## Searching over the biaxial strain in the (100) plane for a target mean nearest-neighbour distance in Co2SiGe (P2_1)

For Co2SiGe (P2_1), which biaxial strain in the (100) plane gives a mean nearest-neighbour distance of 2.3154 Å, to within 0.0010 Å? Calculations with PBEsol, run in VASP 6.6.1, will tell us. The set of available settings is limited to -2.4, -1.6, -0.8 and 0 %.

We start at 0 %, which gives 2.3216 Å.

The current value is too high, and stretching a crystal usually moves its atoms apart. This points towards −0.8 %, where the result is 2.3153 Å. This is within the tolerance, so the search stops here.